# Crystals that contain tin: matching a target longitudinal speed of sound

Which of 14 crystals that contain tin has a longitudinal speed of sound of 6.1 km/s, within 0.1 km/s? Each candidate is calculated in turn. The calculations use optB88-vdW in SIESTA 5.4.2. The table below shows the mean nearest-neighbour distance for each candidate. These values come from earlier calculations.

| candidate | structure | mean nearest-neighbour distance (Å) |
|---|---|---|
| Rb2Sn2O5 | P4/mmm | 2.26 |
| Pt3Sn | Cu3Au type | 2.89 |
| SiGe2Sn | P-4m2 | 2.54 |
| Ca3SnO | Pm-3m | 2.61 |
| SnO2 | Pbcn | 2.08 |
| TiCo2Sn | Heusler | 2.64 |
| Sr3SnO | Pm-3m | 2.78 |
| ZrSnS4 | Imma | 2.59 |
| NiSn | CsCl type | 2.77 |
| Cd2SnPbP4 | I-4 | 2.60 |
| Mg2Sn | antifluorite | 2.95 |
| CdSnP2 | I-42d | 2.58 |
| Sn4Se3S | Pm-3m | 3.04 |
| Mg4SiSnO8 | F-43m | 1.90 |

Earlier results cover crystals that contain tin. In them, a lower longitudinal speed of sound usually accompanies a larger mean nearest-neighbour distance. That trend guides which candidate comes next.

The search starts with Ca3SnO. The result is 5.7 km/s. That is too low. The next candidate has a smaller mean nearest-neighbour distance. It is CdSnP2, with a mean nearest-neighbour distance of 2.58 Å. It gives 4.5 km/s. The value for CdSnP2 lies further off than before. Other things besides the mean nearest-neighbour distance matter. The search proceeds. Being too low, this pointed to a crystal with a smaller mean nearest-neighbour distance. The choice was SnO2, with 2.08 Å, and it gave 6.1 km/s. The match is found. The search ends here, after three runs.